We are looking among 17 films with (10-10) faces for one with a surface energy of 0.4 J/m², to within 0.1 J/m². Each candidate is calculated separately with PBEsol in VASP. The table below lists the mean nearest-neighbour distance of each candidate, taken from earlier calculations.

| candidate | crystal structure | film | mean nearest-neighbour distance (Å) |
|---|---|---|---|
| MgCdO2(10-10) | R-3m | 3.6 Å | 2.09 |
| MoP(10-10) | NiAs type | 11.1 Å | 2.39 |
| MgSiN2(10-10) | R-3m | 5.7 Å | 1.88 |
| Ag(10-10) | hcp | 12.3 Å | 2.83 |
| CsCdBr3(10-10) | P6_3/mmc | 13.2 Å | 2.94 |
| ScHf5(10-10) | P-62m | 19.1 Å | 3.04 |
| InSb(10-10) | wurtzite | 12.0 Å | 2.80 |
| CrSb(10-10) | NiAs type | 10.3 Å | 2.68 |
| MgAg(10-10) | R-3m | 3.5 Å | 2.78 |
| ZrTi2(10-10) | P6/mmm | 4.0 Å | 2.67 |
| GaP(10-10) | wurtzite | 16.6 Å | 2.33 |
| Ni2RuSi6(10-10) | P-3m1 | 10.0 Å | 2.32 |
| Pb5Sb(10-10) | R32 | 5.2 Å | 3.17 |
| TiC(10-10) | P6_3/mmc | 9.3 Å | 2.04 |
| TaNb2C3(10-10) | P-3m1 | 8.2 Å | 2.08 |
| ScAl2InO6(10-10) | P-3m1 | 5.6 Å | 1.89 |
| GaInN2(10-10) | R-3m | 4.5 Å | 1.98 |

For films with (10-10) faces, earlier results show a surface energy that is mostly lower where the mean nearest-neighbour distance is larger. We let this guide which candidate to try.

For ScHf5(10-10), the first candidate, the surface energy is 2.2 J/m².

Above target, so we go to Pb5Sb(10-10), whose mean nearest-neighbour distance is larger at 3.17 Å. Result: 0.4 J/m².

That meets the target of 0.4 J/m² within the tolerance, and the search stops here.